The aim here is to find the pressure at which TiC (rock salt) has a lattice parameter a of 4.33 Å, give or take 0.01 Å. Each run uses MS2 in GPAW. For this, the options are 0, 3, 6 and 12 GPa, with nothing outside that list.

The search opens with a run at 12 GPa. The result is 4.27 Å.

So far the result is too low, and pressure usually shortens the lattice parameters. That points to 6 GPa, and the run there gives 4.30 Å.

A linear estimate from the last two runs points to about 0.0 GPa. The closest setting we can use is 0 GPa, and it gives 4.33 Å.

Close enough to 4.33 Å, so no further runs are needed.

All of the runs above appear in the following table, in order of execution.

```
pressure (GPa)  a (Å)
12               4.27
6                4.30
0                4.33
```